In this section I look for the thickness of a film with (11-20) faces that brings the mean nearest-neighbour distance of AuPt (WC type) to 2.6452 Å, within 0.0020 Å, with calculations done in the unnamed plane-wave code at the PBEsol level. Only the settings 4.2, 6.9, 9.7 and 12.5 Å were available for the runs.

At 6.9 Å, the first calculation gives 2.6519 Å. This is too high, and one run alone does not show which way to go, so a second run was made at 9.7 Å, which gives 2.6827 Å. The last step went in the wrong direction, so the next run was made on the other side at 4.2 Å, which gives 2.6462 Å. That is within the tolerance, so this run concluded the search.

To give a complete picture, the runs are set out below in the same order in which they were made.

| thickness (Å) | mean nearest-neighbour distance (Å) |
|---|---|
| 6.9 | 2.6519 |
| 9.7 | 2.6827 |
| 4.2 | 2.6462 |